**Which of the crystals that contain vanadium meets a set formation energy**

The aim was to find which of 17 crystals that contain vanadium had a formation energy of −0.582 eV/atom, within 0.040 eV/atom. The formation energy was calculated for one candidate at a time with PBE+D3(BJ) in the unnamed plane-wave code. Each candidate's mean atomic mass was available in advance and is tabulated here.

```
candidate	mean atomic mass (u)
VReSe2S2 (P3m1)	76.5
Nb3VSe8 (P3m1)	80.1
VSnTe4 (P3m1)	113.3
Nb3VS8 (Pmm2)	48.8
V2Se3S (P3m1)	61.8
V3ReS8 (Pmm2)	49.6
V2W2Te3S5 (Cm)	84.4
VW3Se8 (P3m1)	102.9
VMoTe2SeS (P3m1)	85.5
V2Sn2SeS7 (P3m1)	53.6
VBiC2 (P6_3mc)	71.0
V2O5 (P-1)	26.0
VPtSe2S2 (C2/m)	78.0
VWS4 (C2/m)	60.5
VWS4 (P-6m2)	60.5
VSnS4 (P3m1)	49.6
VSnSe4 (P3m1)	80.9
```

For crystals that contain vanadium, earlier results indicated that the formation energy was mostly higher when the mean atomic mass was higher. Candidates were picked on that basis.

Candidate 1, V3ReS8, gave a formation energy of −0.972 eV/atom.

Too low. A higher mean atomic mass was sought, and V2Se3S, at 61.8 u, gave −0.775 eV/atom.

From the last two points, a straight line gave about 73.8 u for the mean atomic mass at the target. VReSe2S2, with 76.5 u, was nearest among those left and gave −0.575 eV/atom.

The match was found here, after three runs.